## Dependence of the work function of NbAlN2 (R-3m) on the thickness of a film with (11-20) faces

Which thickness of a film with (11-20) faces brings the work function of NbAlN2 (R-3m) to 3.92 eV, within 0.01 eV, was established by successive PBE calculations with CP2K 2026.2. All calculations start from geometries that had been relaxed with LDA. Calculations are available only at 4.3, 5.7, 7.2 and 8.6 Å, so the search is confined to these settings.

At 5.7 Å, the initial run yields 3.89 eV. The result lies below the target. To find out which way to go, a further run at 7.2 Å was performed, which gives 3.68 eV. The last step went in the wrong direction, so the next calculation is made on the other side, at 4.3 Å. It gives 3.92 eV. This lies within the tolerance, and the search ended there.